Question: at which share of Nb replaced by Mo does the lattice parameter c of NbN (WC type) reach 2.8727 Å, within 0.0010 Å? Calculations with r2SCAN in the unnamed code are used to answer it. Only the settings 0, 5.56, 12.5 and 25 % are accessible to the calculations.

The first run, at 25 %, gives 2.8550 Å. Because the starting setting lies at the edge of the range and its result is too low, the remaining settings all lie on one side. Of these, 12.5 % is run next and yields 2.8651 Å. Fitting a straight line to the last two results puts the target near 3.1 %. The run is made at 5.56 %, the nearest available setting, and gives 2.8722 Å. The value is within the tolerance. The search ends.